Adjustment of pressure to obtain a prescribed mean nearest-neighbour distance for V (bcc)

This section describes a search for the pressure that brings the mean nearest-neighbour distance of V (bcc) to 2.5731 Å, with a tolerance of 0.0040 Å. All runs use PBE in VASP. Runs are restricted to the settings 0, 5, 10 and 20 GPa.

At 0 GPa, a value of 2.5954 Å is obtained in the first run.

So far the result is too high. It is known that pressure usually brings the atoms closer together. The search is therefore moved to 5 GPa, and 2.5730 Å is obtained.

This result is accepted as within the tolerance, and the search is concluded.